We want to know at which pressure the band gap of SrZr2PbO6 (Pmm2) reaches 3.40 eV, within 0.01 eV. We answer this with PBE calculations in GPAW 26.7.0. Runs are available at 0, 2.5, 5 and 7.5 GPa and at no other settings.

The search opens with a run at 0 GPa, which gives 3.34 eV. With the starting setting at the edge of what is available and its result below the target, the search can only proceed in one direction. It moves to 2.5 GPa, where the calculation returns 3.36 eV. The linear estimate from the last two runs is about 7.5 GPa. The nearest setting we can use is 7.5 GPa, and it gives 3.43 eV. From the last two results, a linear estimate places the target at roughly 5.4 GPa. The run at 5 GPa, the nearest available setting, yields 3.39 eV. This is within the tolerance, so the search is complete.